Our aim was to find a candidate among 10 crystals that contain yttrium with an effective electron mass within 0.050 mₑ of 0.696 mₑ. The calculations were done one crystal at a time in SIESTA with PBEsol.

We start from the band gaps of the candidates, which were calculated before:

```
candidate           band gap (eV)
NaYSe2 (R-3m)                 1.8
LaYAl2O6 (Imm2)               4.1
YGaIn2N4 (Pm)                 0.7
YAl2InO6 (P-3m1)              2.5
YScIn2O6 (P-3m1)              2.0
Y2AlGa3N6 (P1)                2.4
YInF6 (P4/mmm)                4.0
LaYO3 (Pnma)                  4.4
YScAl2In2N6 (P3m1)            1.4
LaYTa2O8 (P2)                 3.9
```

Among crystals that contain yttrium, earlier results show that a larger effective electron mass is mostly found where the band gap is larger. This guided our choice. First we calculated LaYTa2O8: 1.628 mₑ. Since this is too high, the next candidate should have a smaller band gap. We chose NaYSe2 (1.8 eV) and got 0.480 mₑ. From a straight line through the last two results, the target lies at a band gap of about 2.2 eV. The nearest candidate left is Y2AlGa3N6, with 2.4 eV, giving 0.666 mₑ. That is close enough, so this is the one.